**Volume per atom among crystals of space group P3m1**

Target: a volume per atom of 10.28 Å³, within 0.80 Å³. Candidates: 13 crystals of space group P3m1. Method: PET-OMAD-S in UPET, one calculation at a time.

The mean atomic mass of each candidate is already known:

| candidate | mean atomic mass (u) |
|---|---|
| Mg2CuAsP | 43.6 |
| Si2SnPb | 95.5 |
| Ga4In2Sb5N | 94.3 |
| Cd5PbSe6 | 103.6 |
| CuAg | 85.7 |
| Al3Ga2BAs6 | 56.7 |
| MoSi3C4 | 28.5 |
| ZnCd2Hg3Te6 | 138.1 |
| MgCdAsCl | 61.8 |
| GaIn5As6 | 91.1 |
| Ta3Nb3C4 | 87.0 |
| MgCd3TeSe3 | 90.8 |
| Sc2TaNbN4 | 52.5 |

The choice rests on earlier results for crystals of space group P3m1. In these, the mean atomic mass and the volume per atom mostly rise together.

The first candidate is Ga4In2Sb5N. Its volume per atom comes out at 27.50 Å³. The last result is too high. So a crystal with a lower mean atomic mass is next: MoSi3C4, with 28.5 u. It gives 10.91 Å³. This crystal matches the target 10.28 Å³. The search stops after two runs.